The mean nearest-neighbour distance of ZrHfO4 (P-4m2) should come to 2.0837 Å, within 0.0006 Å. The strain along [110] under uniaxial stress that achieves this is sought with PBE in SIESTA. Runs are possible only at -1.6, -0.8, 0, +0.8 and +1.6 %.

Run one: −0.8 %, giving 2.0775 Å.

The value so far is too low. Since stretching a crystal usually moves its atoms apart, the next setting is +0.8 %. It gives 2.0834 Å. That is within the tolerance of the target, so the search ends.